Finding a crystal among crystals of space group P3m1 that has the wanted Fermi velocity

This entry follows a search through 12 crystals of space group P3m1 for a Fermi velocity of 9.617 ×10⁵ m/s, within 0.300 ×10⁵ m/s. Each candidate is calculated in turn with r2SCAN, using GPAW 26.7.0. Earlier calculations have already provided the mean nearest-neighbour distance for all candidates. They are:

| candidate | mean nearest-neighbour distance (Å) |
|---|---|
| AuPdSnBi | 2.79 |
| TiGeSnC | 2.19 |
| RhPbAsP | 2.42 |
| AlWCN | 1.96 |
| OsPbAsP | 2.42 |
| InAg | 2.90 |
| NbGeSnC | 2.22 |
| InBSbP | 2.22 |
| NbMoCN | 2.17 |
| FeNiPt2 | 2.56 |
| AgSn | 2.97 |
| ZrMoCN | 2.23 |

For crystals of space group P3m1, earlier results point to a rule: a larger mean nearest-neighbour distance usually means a higher Fermi velocity. That guides the choice of candidates.

First up is OsPbAsP. Its Fermi velocity comes out at 4.627 ×10⁵ m/s. The result is below the target, so the next candidate should have a larger mean nearest-neighbour distance. AgSn, with 2.97 Å, comes out at 11.596 ×10⁵ m/s. The last two results, joined by a straight line, point to a mean nearest-neighbour distance near 2.81 Å. Of the remaining crystals, AuPdSnBi fits best (2.79 Å). Its result is 9.498 ×10⁵ m/s. This crystal is the one we were after, and the search ends.